In this example we search 11 crystals that contain fluorine for one with a minimum direct gap of 2.79 eV, within 0.20 eV. Each candidate's minimum direct gap is calculated in turn with PBE0 in VASP 6.6.1. The crystal structures used here had already been relaxed with PBE, which is a different method.

We can make use of the mean atomic mass, which is known for every candidate and given in this table.

```
candidate,structure,mean atomic mass (u)
LaYF6,P2/m,43
CsBiF6,R-3,57
CsAuF2,R-3m,92
RbAsF6,R-3,34
PbBrF,P4/nmm,102
MgF2,Pa-3,21
RbTlF4,P4/mbm,61
CdPbF4,P4/mmm,66
BaF2,fluorite,58
InHF2,P4/mmm,38
SrCa2F6,I4/mmm,31
```

We can use earlier results for crystals that contain fluorine here: those with a higher mean atomic mass mostly have a smaller minimum direct gap, so this guides the choice. The first candidate is CdPbF4. Its minimum direct gap comes out as 5.92 eV. The result is above the target, so the next candidate should have a higher mean atomic mass. We choose CsAuF2, with 92 u, and get 2.83 eV. That is close enough to the target of 2.79 eV, so the search ends with this crystal.